Goal: find the share of Nb replaced by Hf that gives Nb3B2 (P4/mbm) a lattice parameter c of 3.4601 Å, to within 0.0100 Å. Each run is a PET-OMat-S calculation in UPET 0.3.1. The available settings are 0, 16.7, 50, 83.3 and 100 %. No other settings can be run.

Starting at 50 % yields 3.3790 Å. Below target. With only one run the direction is unclear, so we test 16.7 %, which gives 3.3252 Å.

Going this way does not help. At 100 %, on the other side, the result is 3.5227 Å. A straight line through the last two points gives about 74 %. The nearest available setting is 83.3 %. It yields 3.4606 Å. This lies within the tolerance of the target. The search took four runs.

The table below lists all runs in the order they were made.

```
share replaced (%)	c (Å)
50	3.3790
16.7	3.3252
100	3.5227
83.3	3.4606
```